Finding the biaxial strain in the (0001) plane that gives Ti4AlN3 (P6_3/mmc) a target in-plane stress

For Ti4AlN3 (P6_3/mmc), the in-plane stress should come to -8.37 GPa, within 0.80 GPa. Calculations with PET-MAD-S 1.6 in UPET 0.3.1 determine the biaxial strain in the (0001) plane needed. Calculations are available only at the following settings: -2, -1, +1 and +2 %.

The search begins at +2 %, with a result of 7.31 GPa. The value so far is too high. Since more stretching needs more tensile stress, the next run moves to +1 %, which gives 3.75 GPa. The last two runs, joined by a straight line, point to about -2.4 %. The run at -2 %, the nearest setting, gives -8.27 GPa. This lies within the tolerance of the target, so the search ends after three runs.